The question addressed here is at which pressure the Drude plasma energy of CuPd (CsCl type) reaches 6.23 eV, within 0.01 eV, and it is answered by PBEsol calculations in VASP 6.6.1. Calculations are available only at 0, 3, 6 and 12 GPa, so the answer can be given only in terms of these settings.

The first setting tried is 0 GPa, which gives 5.94 eV. The opening run used a setting at the limit of the range, and its value turned out to be too low. This left only one side of the range open, so the search moved on to 3 GPa, where the value was 6.02 eV. From a straight line through the last two results, the target should be reached at about 10.9 GPa, and the run at the nearest available setting, 12 GPa, yields 6.23 eV. No further calculation is required, as this result already lies within the tolerance.